Determination of the pressure that yields a target minimum direct gap in WSe2 (P6_3/mmc)

This study seeks the pressure that brings the minimum direct gap of WSe2 (P6_3/mmc) to 1.622 eV, within 0.005 eV, by means of LDA calculations with SIESTA 5.4.2. Runs could be performed exclusively at 0, 2, 4 and 6 GPa, and no intermediate settings were considered.

An initial calculation at 6 GPa yields 1.722 eV. A result that is too high at the outermost setting leaves only one direction open. The subsequent run therefore used 2 GPa, for which the value was 1.669 eV. A linear estimate based on the last two runs places the target near -1.5 GPa. The closest available setting is 0 GPa, which yields 1.621 eV. This value lies within the tolerance, and the search therefore ends after three runs.